# Selecting from crystals of space group Cm by effective electron mass

Target: an effective electron mass of 0.11 mₑ, within 0.01 mₑ, among 12 crystals of space group Cm. Candidates are computed one by one using PBEsol in VASP. Each candidate's band gap, from earlier calculations:

<table>
<tr><th>candidate</th><th>band gap (eV)</th></tr>
<tr><td>YAl2Ga4InN8</td><td>1.6</td></tr>
<tr><td>Al3GaIn2SbAs5</td><td>0.5</td></tr>
<tr><td>Zn5CdTe2S4</td><td>0.7</td></tr>
<tr><td>In8SeS7</td><td>0.7</td></tr>
<tr><td>MgZnS2</td><td>2.7</td></tr>
<tr><td>Mg2Cd6Te3Se4S</td><td>0.7</td></tr>
<tr><td>Y2ScInN4</td><td>0.9</td></tr>
<tr><td>YSc3Ga2N6</td><td>1.9</td></tr>
<tr><td>Al2GaCd3As3Se3</td><td>0.8</td></tr>
<tr><td>Y2Sc2Al3N7</td><td>0.9</td></tr>
<tr><td>Mg3In2GeO8</td><td>1.8</td></tr>
<tr><td>Zn6TeSe3S2</td><td>1.1</td></tr>
</table>

Among crystals of space group Cm, a larger band gap has mostly gone with a larger effective electron mass in earlier results. The choice follows this.

1. First up is Al3GaIn2SbAs5: 0.05 mₑ.
2. Below the target, hence Al2GaCd3As3Se3 next, whose band gap of 0.8 eV is larger. Result: 0.06 mₑ.
3. Too low. Next is Zn6TeSe3S2, with the larger band gap of 1.1 eV, giving 0.11 mₑ.

At 0.11 mₑ, Zn6TeSe3S2 satisfies the target of 0.11 mₑ after three runs.